Search over biaxial strain in the (001) plane for a target strain normal to the plane of Ga2AsP (P-4m2)

The aim was to find the biaxial strain in the (001) plane at which the strain normal to the plane of Ga2AsP (P-4m2) reached 1.766 %, within 0.200 %. Each run was an LDA calculation in SIESTA. No runs were possible at settings other than -2, -1, +1 and +2 %.

The first calculation was done at -1 % and gave 0.892 %.

The last value was too low. The next setting, -2 %, was taken from the side indicated by the fact that a crystal that is stretched in a plane usually gets thinner across it, and the run gave 1.770 %. That value was close enough to 1.766 %, and the search stopped there, having taken two runs.